This search looks for the strain along [0001] under uniaxial stress at which the volume per atom of ZrGe2N4 (R3m) comes to 11.257 Å³, within 0.010 Å³. Each run uses PET-OMAD-S+D3(BJ) in UPET 0.3.1. Only the values -1.5, 0, +1.5 and +3 % can be sampled in the calculations.

A first run at 0 % yields 11.092 Å³.
The value is too low at this point. We moved to +1.5 %, since stretching a crystal usually gives it more volume. The new value is 11.170 Å³.
From a straight line through the last two points, the target lies at about +3.2 %. The run at +3 % gives 11.255 Å³.
The value is within the tolerance. No further runs are needed. The search took three runs.